The biaxial strain in the (0001) plane at which the in-plane stress of TaNbCo6 (P-6m2) reaches -7.511 GPa, within 1.000 GPa, is determined from calculations with PBEsol in VASP 6.6.1. Runs are possible at -2.4, -1.2, +1.2 and +2.4 % only, and no other settings were considered.

At -2.4 %, a value of -14.876 GPa is obtained. It is known that more stretching needs more tensile stress. With the value so far too low, -1.2 % was therefore calculated next, giving -6.974 GPa.

The target value, -7.511 GPa, is thus reached within the tolerance, and the search was stopped. By interpolating between the calculated points, a setting of about -1.28 % is estimated for a value of exactly -7.511 GPa.